### Screening crystals that contain oxygen for a target band gap

This entry searches 15 crystals that contain oxygen for one with a band gap of 3.1 eV, within 0.1 eV. Each candidate is calculated in turn with WC in GPAW. Each crystal structure had first been relaxed with PBE, and these calculations build on that. The mean atomic mass of each candidate is already known and listed below.

```
candidate   structure  mean atomic mass (u)
SrTi2PbO6        Pmm2                    49
ZrTiO4           Cmmm                    34
Li6MoSiO8          Pm                    18
Ca4BiPO          I4mm                    59
Re2MoO9        P4/mmm                    51
LiTaNbAgO6         C2                    48
Si2GeO6          C2/c                    25
LaCuO2           R-3m                    59
LaScO3           P3m1                    46
SrZrO3           Cmcm                    45
Si2SnO6          C222                    30
ZrHfSn2O6      P4/mmm                    60
Ru3WO8           Cmmm                    51
WMoTeO9          Amm2                    46
SrTiO3            R3m                    37
```

As a guide, earlier results show that crystals that contain oxygen with a higher mean atomic mass mostly have a smaller band gap. The search starts with SrTi2PbO6, which gives 2.2 eV. To bring the value up, a crystal with a lower mean atomic mass is needed. SrTiO3, with a mean atomic mass of 37 u, gives 2.1 eV. Against the rule of thumb, SrTiO3 ends up further from the target. Clearly the mean atomic mass is not the only thing that matters here, so the search continues. Since the result is below the target, a crystal with a lower mean atomic mass comes next. Si2GeO6, at 25 u, gives 3.3 eV. From a straight line through the last two points, the target corresponds to a mean atomic mass of roughly 27 u. Among the remaining crystals, Si2SnO6 with 30 u comes closest. It gives 3.2 eV. This is the crystal that was being looked for, so the search ends here.